## Selecting by maximum zone-centre phonon frequency without LO shift among crystals that contain yttrium

I sought, among 14 crystals that contain yttrium, a crystal with a maximum zone-centre phonon frequency without LO shift of 228.3 cm⁻¹ within 20.0 cm⁻¹. The maximum zone-centre phonon frequency without LO shift was computed with PBEsol in VASP 6.6.1, one candidate at a time.

The following table summarises the bulk modulus of each candidate, taken from calculations carried out earlier.

| candidate | structure | bulk modulus (GPa) |
|---|---|---|
| YPtP | half-Heusler | 121 |
| Y2ScAlN4 | P2/m | 189 |
| YSc2InN4 | R-3m | 191 |
| YB6 | Pm-3m | 178 |
| YSc4N5 | C2/m | 203 |
| YScIn2N4 | Pmmm | 174 |
| Y2ScInN4 | I-4m2 | 178 |
| LuYO3 | P2_1/m | 159 |
| YCo2Si2 | I4/mmm | 159 |
| YAlRh3 | cubic perovskite | 135 |
| Y3Zn2Au | P4/mmm | 74 |
| YSc4InN6 | Cm | 196 |
| CsYF4 | R-3m | 54 |
| Y3Mg2Al | P-3m1 | 52 |

In earlier results for crystals that contain yttrium, the bulk modulus and the maximum zone-centre phonon frequency without LO shift have mostly risen together, a higher bulk modulus going with a higher maximum zone-centre phonon frequency without LO shift. I follow this trend in picking the next candidate.

For YB6, the first candidate, I obtain 1371.1 cm⁻¹. Too high. The next choice is therefore Y3Mg2Al, with a lower bulk modulus of 52 GPa. Its result is 242.3 cm⁻¹. This crystal is the one sought, and two runs were enough to find it.